**A search among films that contain gallium for a given ionisation energy**

The search looks among 13 films that contain gallium for one with an ionisation energy of 5.594 eV ± 0.050 eV. Candidates are calculated one by one with MS2 in GPAW. Lattice parameters and atomic positions were fixed at the values from a PBE relaxation.

The candidates and their band gaps, as obtained in earlier calculations, are as follows.

| candidate | crystal structure | film | band gap (eV) |
|---|---|---|---|
| GaN(10-10) | wurtzite | 11.2 Å | 1.582 |
| GaPO4(100) | I-4 | 10.0 Å | 3.433 |
| GaAlAs2(11-20) | R3m | 4.1 Å | 1.986 |
| LiGaS2(110) | I-42d | 10.0 Å | 3.168 |
| GaAuTeS(11-20) | R3m | 8.5 Å | 1.255 |
| GaInSbAs(11-20) | P3m1 | 4.4 Å | 1.620 |
| GaP(11-20) | wurtzite | 5.8 Å | 1.387 |
| Ga4As3P(010) | Cm | 6.0 Å | 0.482 |
| Al2GaP3(11-20) | P3m1 | 3.9 Å | 2.520 |
| GaAlP2(11-20) | P3m1 | 9.7 Å | 1.996 |
| Ga2SbP(110) | Pmn2_1 | 10.7 Å | 1.075 |
| Al2GaAs2P(010) | Cm | 6.0 Å | 0.589 |
| AlGaPN(11-20) | R3m | 7.1 Å | 1.268 |

For films that contain gallium, earlier results indicate that the ionisation energy is mostly higher where the band gap is larger. The choice of candidates follows this trend. We start with LiGaS2(110): 6.557 eV. Since the value is above the target, the next candidate has a smaller band gap: GaAlP2(11-20) at 1.996 eV, giving 5.866 eV. A linear estimate from the last two results points to a band gap near 1.535 eV. The closest remaining candidate is GaN(10-10), at 1.582 eV, with 5.776 eV. Linear estimate from the last two results: a band gap of about 0.745 eV. Nearest remaining candidate: Al2GaAs2P(010) (0.589 eV). Result: 5.584 eV. The search therefore ends: this is the crystal sought.